Finding the biaxial strain in the (110) plane that gives AlRu (CsCl type) a set density

At which biaxial strain in the (110) plane would the density of AlRu (CsCl type) come to 7.63 g/cm³, within 0.02 g/cm³? We answered this with MACE-MPA-0 runs in MACE 0.3.16. The search was limited to the settings for which runs were possible, namely -1.6, -0.8, 0, +0.8 and +1.6 %.

The first run, at 0 %, gave 7.80 g/cm³. So far the value had been too high. As stretching a crystal usually lowers its density, the search continued at +1.6 %, where the result was 7.64 g/cm³. The value was within the tolerance, which ended the search.